For AlCuO2 (R-3m) I look for the pressure that brings the isotopically pure lattice thermal conductivity at 300 K to 82.4 W/(m K) within 1.0 W/(m K). The runs are PET-OMat-S+D3(BJ) calculations done in UPET. Only the settings 0, 4, 8, 12 and 16 GPa are open to calculation.

Beginning with 0 GPa, I get 57.2 W/(m K).

I began at an extreme setting, and the value came out too low. That leaves the settings on a single side, and of these I take 4 GPa next. The result is 62.5 W/(m K).

A linear estimate from the last two runs puts the target near 19.0 GPa. I run at 16 GPa, the closest available setting, and get 82.3 W/(m K).

The result falls inside the tolerance, and I stop the search at this point.

Below, in order of execution, are all the runs covered in this entry.

```
pressure (GPa)  lattice thermal conductivity at 300 K, single isotopes (W/(m K))
0                                                                           57.2
4                                                                           62.5
16                                                                          82.3
```